We want a crystal among 10 crystals that contain arsenic whose mean nearest-neighbour distance is 2.50 Å to within 0.01 Å. Each candidate is calculated separately with PET-OMat-S in UPET.

The mean atomic mass of each candidate is known in advance and given below.

```json
[
  {"candidate": "BaNi2GeAs", "structure": "C2/m", "mean atomic mass (u)": 80.45},
  {"candidate": "Al5InAs6", "structure": "P3m1", "mean atomic mass (u)": 58.27},
  {"candidate": "Al3Ga3Sb3As2P", "structure": "P31m", "mean atomic mass (u)": 69.68},
  {"candidate": "Zn2PbAsP", "structure": "P4mm", "mean atomic mass (u)": 88.77},
  {"candidate": "LaMnBiAs", "structure": "I4/mmm", "mean atomic mass (u)": 119.44},
  {"candidate": "NiPtAs4", "structure": "P2_1/c", "mean atomic mass (u)": 92.24},
  {"candidate": "Mn2CuAuAs2", "structure": "P-4m2", "mean atomic mass (u)": 86.71},
  {"candidate": "Li2AuAsS4", "structure": "P-42m", "mean atomic mass (u)": 51.75},
  {"candidate": "Al2Ga4As3P3", "structure": "P1", "mean atomic mass (u)": 54.21},
  {"candidate": "Al4SbAs2P", "structure": "Pm", "mean atomic mass (u)": 51.31}
]
```

In earlier results on crystals that contain arsenic, the mean nearest-neighbour distance was mostly larger for those with a higher mean atomic mass. This trend guides the choice. The first calculation, for Zn2PbAsP, gives a mean nearest-neighbour distance of 2.61 Å. Since the value exceeds the target, we pick BaNi2GeAs, with a lower mean atomic mass of 80.45 u. Its result is 2.56 Å. By a linear estimate, the target corresponds to a mean atomic mass of about 70.47 u. The next candidate is Al3Ga3Sb3As2P, nearest at 69.68 u, which gives 2.50 Å. The result meets the target, so this crystal ends the search.